### Locating a target effective hole mass within crystals of three elements

PBE calculations in VASP 6.6.1 are used to identify, among 12 crystals of three elements, a crystal whose effective hole mass equals 1.362 mₑ within 0.060 mₑ. One candidate is calculated at a time.

Below, the candidates are given with the band gap known from earlier calculations.

| candidate | structure | band gap (eV) |
|---|---|---|
| Ga2CoO4 | spinel | 0.778 |
| In8AsP7 | Cm | 0.298 |
| ZrGeO4 | P2_12_12 | 2.870 |
| HfSiO4 | I4_1md | 3.239 |
| Ag4SO | P-43m | 0.729 |
| Ba4Se3S | Pm-3m | 2.064 |
| YAl3N4 | C2/m | 1.835 |
| B4Sb3As | P-4m2 | 0.663 |
| Al6SbAs5 | P3m1 | 0.648 |
| Al2BN3 | Immm | 2.293 |
| Rb3PBr6 | Fm-3m | 2.533 |
| Hf3SnO8 | I-42m | 3.571 |

For crystals of three elements, it is known from earlier results that the effective hole mass is mostly larger where the band gap is larger. This relation is applied when candidates are chosen.

For Al2BN3, chosen as the starting candidate, the effective hole mass is found to be 0.587 mₑ.

The value falls short of the target, so a candidate with a larger band gap is chosen. For HfSiO4 (3.239 eV), 1.804 mₑ is obtained.

A linear estimate from the last two results puts the target near a band gap of 2.895 eV. The nearest remaining candidate, ZrGeO4, with 2.870 eV, yields 1.734 mₑ.

A smaller band gap is sought next because the value is too high, and Rb3PBr6, with a band gap of 2.533 eV, gives 1.137 mₑ.

The search was concluded without a match. Based on the results obtained and the selection rule applied, the sought crystal is expected to have a band gap between 2.533 eV and 2.870 eV, but no untried candidate falls within this interval. The closest result, 1.137 mₑ, was obtained for Rb3PBr6.